To find the thickness of a film with (11-20) faces at which YScInN3 (P3m1) attains an electron affinity of 2.404 eV, within 0.020 eV, we performed a series of PBE calculations with SIESTA. Since runs are possible only at 5, 6.7, 8.4 and 10.1 Å, the answer is restricted to these values.

The first calculation, at 5 Å, gives 2.866 eV. With the first run at the edge of the range giving too high a value, the search could continue in one direction only, and the run at 6.7 Å then gave 2.633 eV. Although the change went the right way, it was too small, and the next calculation was therefore made further on, at 8.4 Å. It yields 2.515 eV. The last step moved the value in the right direction but not far enough, so we continued to 10.1 Å, which gives 2.397 eV. This is close enough to the target of 2.404 eV to fall within the tolerance, which ended the search.